Which of these 10 crystals of space group P3m1 has a Young's modulus of 160.4 GPa, within 6.0 GPa? We calculate the Young's modulus for one candidate at a time, using optB88-vdW in CP2K 2026.2.

Each candidate's volume per atom is known from earlier calculations, as shown in this table:

```json
[
  {"candidate": "YScAlN3", "volume per atom (Å³)": 11.5},
  {"candidate": "SnIBr", "volume per atom (Å³)": 38.7},
  {"candidate": "Al2PN", "volume per atom (Å³)": 15.3},
  {"candidate": "Ge3I5Br", "volume per atom (Å³)": 36.5},
  {"candidate": "SiGe", "volume per atom (Å³)": 22.1},
  {"candidate": "WMoSe2S2", "volume per atom (Å³)": 19.7},
  {"candidate": "BaTiS3", "volume per atom (Å³)": 24.2},
  {"candidate": "Ti3Se5S", "volume per atom (Å³)": 22.0},
  {"candidate": "GeIBr", "volume per atom (Å³)": 33.5},
  {"candidate": "NbWSe2S2", "volume per atom (Å³)": 20.5}
]
```

To choose well, we use what earlier results show for crystals of space group P3m1, namely that a larger volume per atom mostly comes with a lower Young's modulus.

1. For SnIBr, the first one we try, the Young's modulus is 19.2 GPa.
2. To bring the value up, we go to a crystal with a smaller volume per atom: Ti3Se5S, at 22.0 Å³. This gives 57.5 GPa.
3. That is too low, so next we try a crystal with a smaller volume per atom: YScAlN3, whose volume per atom is 11.5 Å³. It gives 272.4 GPa.
4. With a straight line through the last two results, the target should be at a volume per atom of about 17.0 Å³. Nearest to that among the rest is Al2PN, at 15.3 Å³, which gives 160.7 GPa.

This crystal matches the target of 160.4 GPa, so we are done after four runs.